Let's find, for WMo3S8 (single layer), the strain along a shortest lattice vector under uniaxial stress at which the effective hole mass is 1.90 mₑ, allowing 0.04 mₑ either way. The calculations are done with r2SCAN in GPAW 26.7.0. Here the choice is fixed in advance: a run is possible at 0, +1.5, +3 and +4.5 % and at no other setting.

The first run, at 0 %, gives 2.56 mₑ. Look at where we started: an end of the range, and the value was already too high. Only one direction is left, so we go to +3 %, which gives 2.01 mₑ.

Since the step was in the right direction but too small, +4.5 % is next, and it gives 1.82 mₑ. So the search ends without a hit. +3 % and +4.5 % are neighbours, and 1.90 mₑ falls between their results, but neither is within the tolerance. The closer one is +4.5 %, at 1.82 mₑ. A straight line between the two reaches 1.90 mₑ at about +3.9 %.